We searched for the biaxial strain in the (0001) plane that brings the minimum direct gap of ZrHf2Se6 (P-3m1) to 1.171 eV within 0.008 eV, calculating each setting with r2SCAN+rVV10 in VASP. Each structure was first relaxed with PBE+D3(BJ), and these calculations started from the result. Calculations are available only at -0.8, 0, +0.8 and +1.6 %, so the answer is limited to these settings.

The search began at +0.8 %, where the value is 1.225 eV. The value is above the target, but a single run gives no direction, so we tried 0 % next and obtained 1.285 eV. The last two runs, joined by a straight line, suggest roughly +1.52 %, and the nearest setting we could use, +1.6 %, yields 1.166 eV. This is within the tolerance, which ends the search after three runs.